I wanted to find out which of 10 point defects in crystals that contain hafnium had a change in volume per atom of −2.2 %, within 0.1 %. The candidates were calculated one at a time with PET-OMAD-S in UPET 0.3.1. The table below lists the distance to the site's neighbours of each candidate, taken from earlier calculations.

| candidate | crystal structure | defect | mean distance to neighbours (Å) |
|---|---|---|---|
| Hf2TiN3 | Immm | 25% Ta | 2.1993 |
| ZrHfNb2O8 | P-4m2 | 6.25% H | 2.0885 |
| Hf4CN3 | C2/m | 6.25% Zr | 2.2904 |
| Hf6C5 | C2/m | 6.67% Cl | 2.4673 |
| HfTa2C3 | I4/mmm | 11.1% Zr | 2.2683 |
| Zr3Hf2N5 | R-3m | As-doped, cell of 30 atoms | 2.5252 |
| HfO2 | P4_2/nmc | 25% Si, +3% biaxial strain in the (001) plane | 1.6945 |
| HfTiSi2Ge2 | F222 | Ta-doped, cell of 36 atoms | 2.7856 |
| HfFe2MoSb2 | R3m | Zr-doped, cell of 24 atoms | 2.8261 |
| Zr2Hf5NbN8 | Pm | 6.25% O | 2.3336 |

Since earlier results for point defects in crystals that contain hafnium mostly paired a larger distance to the site's neighbours with a larger change in volume per atom, this was used to decide which candidate to try.

For the first candidate, Hf2TiN3 with 25% Ta, the change in volume per atom was −1.4 %. The value was too high. The next candidate therefore had a smaller distance to the site's neighbours: ZrHfNb2O8 with 6.25% H, with 2.0885 Å, which gave −1.1 %. Contrary to the rule of thumb, the result for ZrHfNb2O8 with 6.25% H was further from the target. So the distance to the site's neighbours was not all that counted, and I carried on with the search. Because the result was too high, the search turned to a smaller distance to the site's neighbours. HfO2 with 25% Si, with a distance to the site's neighbours of 1.6945 Å, gave −2.1 %. This was the crystal that was being looked for, so the search ended.